Using GPAW with PBE, runs for Na3BrCl2 (I4/mmm) at different values of biaxial strain in the (110) plane are made until the volume per atom comes within 0.08 Å³ of 25.45 Å³. We can run at 0, +1, +2 and +3 %, with nothing in between.

A first run is made at 0 % and gives 24.51 Å³. Because stretching a crystal usually gives it more volume, a value that is too low means stepping toward +1 %. Result: 24.87 Å³.

From the last two runs, a linear estimate gives roughly +2.6 %. The closest setting that can be run is +3 %, and it yields 25.62 Å³. The target lies between the results at +1 % and +3 %, so the next run is at +2 %, between the two. It gives 25.24 Å³. Between the neighbouring settings +2 % and +3 % the result passes 25.45 Å³, but neither run lands within tolerance. Best available is +3 % (25.62 Å³). Interpolating linearly gives about +2.6 %.